Matching a target band gap within crystals that contain calcium

To find a band gap of 0.41 eV within 0.10 eV among 12 crystals that contain calcium, candidates are calculated one at a time with PBEsol in FLEUR.

For all candidates, the mean atomic mass is known beforehand and listed below.

| candidate | structure | mean atomic mass (u) |
|---|---|---|
| CaHfTe3 | Pnma | 120.3 |
| CaO | rock salt | 28.0 |
| SrCaHf2O6 | P4/mmm | 58.1 |
| Ca3SbAs | Pm-3m | 63.4 |
| CaS3 | Pmm2 | 34.1 |
| Ca3SbN | Pm-3m | 51.2 |
| Ca2SiO4 | I4/mmm | 24.6 |
| CaEuBi | I4/mmm | 133.7 |
| Ca3Ag3Bi2P | P-6 | 99.2 |
| CaGe2 | P6_3mc | 61.8 |
| Ca3MnO4 | C2/m | 29.9 |
| CaLa3 | Cu3Au type | 114.2 |

Among crystals that contain calcium, a higher mean atomic mass has mostly gone with a smaller band gap in earlier results. The choice is guided by this.

Ca3Ag3Bi2P comes first and gives 0.00 eV.

This is too low, so a crystal with a lower mean atomic mass follows: Ca3SbAs (63.4 u), which gives 0.44 eV.

This is the crystal sought, and the search ends.